Calculations with PBEsol, performed in VASP 6.6.1, are used to find the share of Au replaced by Sn at which In5Ag4Au3 (Cm) has a mean nearest-neighbour distance of 2.86 Å, allowing a deviation of 0.01 Å. Calculations are available only at the settings 0, 33.3, 66.7 and 100 %.

A first calculation at 100 % gives a value of 2.90 Å.
First run: extreme setting, value too high. Only the settings on one side remain, so 33.3 % comes next. Result: 2.83 Å.
A straight line fitted to the previous two runs crosses the target at about 62 %. The next calculation uses the closest available setting, 66.7 %, and yields 2.87 Å.
That result is within the tolerance, and the search is complete after three runs.